# Strain along [010] under uniaxial stress and the mean nearest-neighbour distance of MgZnO2 (C2/m)

For MgZnO2 (C2/m), the question is which strain along [010] under uniaxial stress gives a mean nearest-neighbour distance of 2.0852 Å within 0.0008 Å. Each run is a rigid-ion Morse calculation in LAMMPS 22 Jul 2025. The entries for this crystal cover 0, +1, +2 and +3 % and no other settings.

The search begins at 0 % with a result of 2.0953 Å. A value above the target at the end of the range leaves only one direction open. The run with +2 % comes next and gives 2.0852 Å. With this run the target of 2.0852 Å is reached within the tolerance, after two runs in all.